The task is to find, among 12 crystals of two elements, a crystal with an elastic constant C44 of 140.44 GPa within 5.00 GPa. We calculate one candidate after another with PBEsol, using VASP.

The following table shows the volume per atom of the candidates, which earlier calculations provide.

<table>
<tr><th>candidate</th><th>structure</th><th>volume per atom (Å³)</th></tr>
<tr><td>NbAu7</td><td>Im-3m</td><td>17.10</td></tr>
<tr><td>OsSi</td><td>P2_13</td><td>13.39</td></tr>
<tr><td>SiGe7</td><td>P-43m</td><td>22.71</td></tr>
<tr><td>TiRh7</td><td>Fm-3m</td><td>13.59</td></tr>
<tr><td>ZrS</td><td>WC type</td><td>17.30</td></tr>
<tr><td>CdSe</td><td>zinc blende</td><td>28.23</td></tr>
<tr><td>MnCu3</td><td>Cu3Au type</td><td>12.01</td></tr>
<tr><td>MnSi</td><td>CsCl type</td><td>10.60</td></tr>
<tr><td>SiSn</td><td>P-3m1</td><td>26.46</td></tr>
<tr><td>GeS</td><td>R3m</td><td>19.33</td></tr>
<tr><td>Nb2W3</td><td>I4/mmm</td><td>16.31</td></tr>
<tr><td>CaIn3</td><td>Cu3Au type</td><td>24.92</td></tr>
</table>

Earlier results show a trend for crystals of two elements. When their volume per atom is larger, their elastic constant C44 is mostly lower, so I let this guide the choice. The search opens with CdSe, which gives 22.47 GPa. The value falls short of the target. We therefore try NbAu7, which has a smaller volume per atom of 17.10 Å³, and obtain 35.52 GPa. This is below the target, so we pick a crystal with a smaller volume per atom next: MnCu3, with a volume per atom of 12.01 Å³. It gives 90.94 GPa. With the result below the target, we turn to a smaller volume per atom. The candidate MnSi has a volume per atom of 10.60 Å³ and gives 140.46 GPa. That is close enough to 140.44 GPa, and the search ends with this crystal.